## Finding the right share of Te replaced by Se for a chosen Debye temperature in SrTe (rock salt)

At which share of Te replaced by Se does the Debye temperature of SrTe (rock salt) reach 209 K, within 3 K? Calculations with PBEsol in VASP can answer this. Runs were possible at a fixed set of settings only. These were 0, 25, 50, 75 and 100 %.

A first calculation at 75 % gives 249 K.

That is too high. One run does not show which way to go, so we try 50 %. It gives 234 K.

A linear estimate puts the target at roughly 8 %. We try 0 %, the nearest setting, and get 210 K.

The value is within the tolerance. No further runs are needed.